Using MACE-MPA-0 in MACE, the mean nearest-neighbour distance is calculated candidate by candidate until one of the 12 crystals that contain tin comes within 0.0500 Å of 2.0384 Å.

Below, each candidate is shown with its mean atomic mass, which is available in advance.

```
candidate           mean atomic mass (u)
ScSn3As4 (Pm-3m)                   87.60
Pr2MgSnO6 (P4/mmm)                 52.08
Cu2PdSn (P2_1/m)                   88.06
ZrTiSn2O6 (R3m)                    47.25
LaInRh2Sn (I4mm)                  115.65
Sn6SeS5 (P-3m1)                    79.29
Si4Ge5Sn (R3m)                     59.42
Zn3CdSn2O8 (Pm)                    48.14
Si4GeSnO12 (C222)                  27.54
TiSiGeSnO8 (P1)                    32.94
Mn3Sn (P6_3/mmc)                   70.88
Pd3Sn (Pmmn)                      109.49
```

Guided by earlier results for crystals that contain tin, the search assumes that a higher mean atomic mass mostly means a larger mean nearest-neighbour distance. A first calculation for Cu2PdSn yields a mean nearest-neighbour distance of 2.6385 Å. That is too high, so a crystal with a lower mean atomic mass comes next: Zn3CdSn2O8, with 48.14 u. It gives 2.0233 Å. This crystal is the one that was looked for, found after two runs.